Question: what thickness of a film with (11-20) faces gives AlBN2 (P3m1) a minimum direct gap of 1.994 eV, within 0.040 eV? The runs below use PBE as implemented in GPAW. The settings I can compute are limited to 4.3, 5.7, 7.2 and 8.6 Å.

The first run, at 7.2 Å, gives 2.466 eV. Too high so far. I probe 5.7 Å to see which way the value moves, and obtain 2.324 eV.

That moved toward the target without reaching it. The next run is further on, at 4.3 Å, and gives 1.975 eV. It matches the target of 1.994 eV within the tolerance. Search complete.